### Which pressure gives Zn2SeS (R3m) the wanted minimum direct gap

For Zn2SeS (R3m), we vary the pressure and calculate the minimum direct gap with r2SCAN in VASP 6.6.1 until it meets 2.19 eV, within 0.01 eV. We can run calculations only at 0, 1.5, 3 and 4.5 GPa.

At 0 GPa, the first calculation yields 2.04 eV. The opening run at the extreme setting falls short of the target. This leaves settings on one side only, and 3 GPa comes next, with a result of 2.19 eV. This value falls within the tolerance, and the search concludes.